To see at which biaxial strain in the (0001) plane AlAs (wurtzite) attains a mean nearest-neighbour distance of 2.4099 Å, within 0.0030 Å, we run a sequence of calculations with r2SCAN in VASP. It is worth stating the constraint explicitly: the only settings available for runs are -3, -1.5, 0, +1.5 and +3 %.

At +1.5 %, the starting point, the result is 2.4700 Å. The value so far is too high. Since stretching a crystal usually moves its atoms apart, the next setting should lie on the side this indicates, and so we take 0 %, which gives 2.4555 Å. The straight line through the two most recent results crosses the target close to -4.7 %. So we run at -3 %, the nearest setting, and get 2.4107 Å. That lies within the tolerance of the target, so the search ends here.